The aim is to find the strain along [110] under uniaxial stress at which the volume per atom of TiCo4W (F-43m) reaches 12.056 Å³, within 0.010 Å³. This is determined by calculations with PBE in VASP 6.6.1. Runs can be carried out at -3, -2, -1 and 0 % and at no other settings.

The search was started at 0 %, where a value of 12.080 Å³ was obtained. As the result is too high and stretching a crystal usually gives it more volume, the search was moved accordingly. With −2 %, 11.980 Å³ was obtained.

The target lies between the results at −2 % and 0 %, so −1 %, between the two, was tried next. It gave 12.029 Å³. It was found that 12.056 Å³ falls between the results for −1 % and 0 %, which are neighbouring settings, while neither result is within the tolerance. The search was therefore ended without a match. 0 % is the closest, at 12.080 Å³. A linear estimate places the target at about −0.5 %.